The task is to find the uniaxial strain along z at which Ge (diamond) has a volume per atom of 22.68 Å³, within 0.04 Å³. Each trial is an LDA calculation in the unnamed code. We are restricted to the settings -3, -2.5, -1.5, -0.5, 0, +0.5, +1, +1.5, +2, +2.5 and +3 %, since runs are possible at these and at no others.

A first calculation at 0 % yields 22.22 Å³. As the current value is too low and stretching a crystal usually gives it more volume, the search moves to +1.5 %. This gives 22.55 Å³. The straight line through the last pair of points crosses the target at about +2.09 %, so the next run is at +2 %, the nearest setting. It yields 22.66 Å³. So +2 % is the answer, since it gives 22.66 Å³. This took three runs.